The aim is to find the pressure at which MgTiO3 (R-3) has an elastic constant C44 of 90.0 GPa, to within 0.5 GPa. The runs use PBEsol in VASP 6.6.1. The settings available for the runs are 0, 2.5, 5 and 7.5 GPa, and no others.

First setting: 0 GPa. Result: 82.4 GPa.

The value from the first run, made at the extreme setting, is too low. With only one direction left, we take 2.5 GPa next. The result is 85.8 GPa.

The linear estimate from the last two runs puts the target near 5.6 GPa. We run at 5 GPa, the closest setting available, and get 89.7 GPa.

That is within the tolerance, and the search ends after three runs.